# Finding a crystal with a chosen elastic constant C44 among crystals of space group P-43m that contain tellurium

The target is an elastic constant C44 of 16 GPa, within 1 GPa. The candidates are 12 crystals of space group P-43m that contain tellurium. One candidate at a time is calculated with PET-OMat-S in UPET. Earlier calculations give the mean nearest-neighbour distance of each candidate. The table lists these values.

\begin{tabular}{lr}
\hline
candidate & mean nearest-neighbour distance (Å) \\
\hline
Zn4TeSe3 & 2.5218 \\
MgMn3Te4 & 2.7693 \\
Mg3Ag2Te4 & 2.8422 \\
MgBe3Te4 & 2.5287 \\
Cd4TeSe3 & 2.7197 \\
Mg4TeSe3 & 2.6356 \\
MgZn3Te4 & 2.7030 \\
Na2Cd3Te4 & 2.9442 \\
MgCd3Te4 & 2.8400 \\
Mn3ZnTe4 & 2.7190 \\
Hg4TeSe3 & 2.7462 \\
Na3CaYTe4 & 3.0341 \\
\hline
\end{tabular}

For crystals of space group P-43m that contain tellurium, the mean nearest-neighbour distance and the elastic constant C44 tend to move in opposite directions. A larger mean nearest-neighbour distance usually means a lower elastic constant C44. The search uses this pattern.

1. The first candidate is Mg4TeSe3. Its elastic constant C44 comes out as 20 GPa.
2. The target is lower. Hence MgZn3Te4 is tried, whose mean nearest-neighbour distance is larger at 2.7030 Å. Its value is 25 GPa.
3. The step to MgZn3Te4 went the wrong way. The rule of thumb does not always hold. The mean nearest-neighbour distance is one factor among others. Since the result lies above the target, I pick Mg3Ag2Te4, whose mean nearest-neighbour distance is larger at 2.8422 Å. It gives 9 GPa.
4. The linear estimate from the last two results is a mean nearest-neighbour distance of roughly 2.7813 Å. MgMn3Te4, with 2.7693 Å, is the closest of those left, and its result is 16 GPa.

This crystal meets the target of 16 GPa. The search ends here.